## Sn2SeS3 (P3m1): solving for the biaxial strain in the (0001) plane that yields a given volume per atom

Goal of this workflow: a volume per atom of 23.642 Å³ (within 0.030 Å³) for Sn2SeS3 (P3m1), reached by adjusting the biaxial strain in the (0001) plane. Each run is a rev-vdW-DF2 calculation in VASP 6.6.1. Calculations are possible at -0.75, 0, +0.75 and +1.5 %, and at no other settings.

The first run, at 0 %, gives 23.847 Å³. The result so far is too high. Since stretching a crystal usually gives it more volume, the next run moves to -0.75 %, which gives 23.654 Å³. This meets the target within the tolerance. The search took two runs in total.